A target mean nearest-neighbour distance among crystals of four elements

To find a mean nearest-neighbour distance of 2.762 Å within 0.030 Å among 10 crystals of four elements, the candidates are calculated one by one with PET-OMat-S in UPET.

Each candidate's mean atomic mass is known in advance and appears in the following table.

| candidate | mean atomic mass (u) |
|---|---|
| AlGa3As3P (Pm) | 61.5 |
| MgZn2Hg3Te6 (P3m1) | 126.9 |
| GdAgHgPt (F-43m) | 165.2 |
| V3Ga2WC2 (P3m1) | 62.5 |
| Ni3Pt5Si6Ge2 (Pm) | 91.6 |
| Ta2CoNiSi2 (R3m) | 89.3 |
| Ta4Co6CuAg (Cm) | 104.1 |
| FePb2TeSe2 (P3m1) | 126.0 |
| SrLi2PbH6 (P4/mmm) | 31.5 |
| RbYBr2Cl2 (R3m) | 67.5 |

Among crystals of four elements, a higher mean atomic mass mostly goes with a larger mean nearest-neighbour distance, according to earlier results. The search makes use of this.

The search starts with Ta4Co6CuAg, whose mean nearest-neighbour distance comes out as 2.496 Å.

Because the result is too low, MgZn2Hg3Te6 is calculated next. Its mean atomic mass of 126.9 u is higher, and it yields 2.782 Å.

This is the crystal that was looked for, and the search ends.